Target for Ta5NbN6 (Cm): volume per atom of 11.52 Å³, tolerance 0.01 Å³. The setting varied is strain along [010] under uniaxial stress. Calculations use PBE in SIESTA 5.4.2. Only -3, -2, -1 and 0 % are open for calculation.

The starting run, at 0 %, yields 11.59 Å³. Current result: too high. Because stretching a crystal usually gives it more volume, −2 % is the setting to try next. The run gives 11.46 Å³. The last two runs put the target at about −1.1 % on a straight line. The closest setting, −1 %, gives 11.52 Å³. 11.52 Å³ at −1 % is within tolerance. Search closed after three runs.

The table below lists every run from this entry in order of execution.

| strain (%) | volume per atom (Å³) |
|---|---|
| 0 | 11.59 |
| −2 | 11.46 |
| −1 | 11.52 |